### Looking through crystals of four elements for a crystal with a given Debye temperature

This search asks which of 14 crystals of four elements reaches a Debye temperature of 290.1 K, within 20.0 K. The Debye temperature is computed for a single candidate at each step, with PET-MAD-S 1.6 in UPET.

The table below lists the mean nearest-neighbour distance for every candidate, taken from earlier calculations.

\begin{tabular}{lr}
\hline
candidate & mean nearest-neighbour distance (Å) \\
\hline
Al3Ga3AsN5 (P3m1) & 1.95 \\
TiW2SnS8 (C2/m) & 2.43 \\
MgBeHg2Te4 (P3m1) & 2.68 \\
CaTiMoO6 (P312) & 1.97 \\
GaInC3N6 (R3c) & 1.38 \\
HfTiNbN3 (I4mm) & 2.15 \\
Ga2CuAsS2 (I-4m2) & 2.34 \\
ZrHfVN3 (P-3m1) & 2.19 \\
Sr2Ag2BiAs (P-6m2) & 2.95 \\
LuYAuOs (F-43m) & 2.99 \\
Mg2GaAgS4 (I-42m) & 2.36 \\
AlGa2InS6 (R3) & 2.40 \\
Zn2AlAgSe4 (I-42m) & 2.44 \\
Mg3ZnSi4N8 (P1) & 1.82 \\
\hline
\end{tabular}

In earlier results for crystals of four elements, mean nearest-neighbour distance and Debye temperature mostly move in opposite directions: a larger mean nearest-neighbour distance tends to mean a lower Debye temperature.

The first candidate is Al3Ga3AsN5, with a Debye temperature of 585.6 K. We need to come down, so we try a larger mean nearest-neighbour distance: Zn2AlAgSe4 at 2.44 Å, which gives 245.6 K. With the result below the target, the next choice is Ga2CuAsS2, which has a smaller mean nearest-neighbour distance of 2.34 Å. Its result is 336.3 K. Drawing a straight line through the two latest results suggests a mean nearest-neighbour distance of about 2.39 Å. The closest remaining candidate is AlGa2InS6 (2.40 Å), which gives 344.6 K. With AlGa2InS6, the result went the wrong way, so the mean nearest-neighbour distance clearly is not the whole story. We keep searching. Since the result is above the target, we pick a crystal with a larger mean nearest-neighbour distance, namely TiW2SnS8 (2.43 Å). It gives 286.5 K. That matches the target of 290.1 K, so this is the crystal we were looking for, found after five runs.